## Tuning the volume per atom of CuRh2N2Cl2 (R3m) by biaxial strain in the (11-20) plane

This section finds the biaxial strain in the (11-20) plane at which the volume per atom of CuRh2N2Cl2 (R3m) comes to 14.080 Å³, within 0.020 Å³, using calculations with PET-OMAD-S in UPET. Calculations are available only at 0, +0.75, +1.5 and +2.25 %.

At 0 %, the first calculation gives 13.735 Å³.

The value found up to this point is too low. Stretching a crystal usually gives it more volume, so the search moves to +0.75 %, where the result is 13.848 Å³.

Drawing a straight line through the last two results puts the target near +2.29 %. The run is made at +2.25 %, the nearest available setting, and gives 14.087 Å³.

Since the value is now within the tolerance, no further runs are needed. The search took three runs in all.